Finding the biaxial strain in the (100) plane that gives SiGe3 (P-4m2) a chosen volume per atom

I want to find the biaxial strain in the (100) plane at which SiGe3 (P-4m2) has a volume per atom of 20.941 Å³, within 0.050 Å³. For this I use Tersoff in LAMMPS. For this question I work with the settings -3, -2, -1 and 0 % only, because those are the ones at which a run can be done.

To start, I take 0 % and get 21.935 Å³. Since the value is too high and stretching a crystal usually gives it more volume, I shift to -1 %. The result there is 21.603 Å³.

The linear estimate from the last two runs is about -3.0 %. The nearest setting I can use is -3 %, and there I obtain 20.950 Å³. With 20.950 Å³ at -3 %, I have reached 20.941 Å³ within the tolerance, after three runs in total.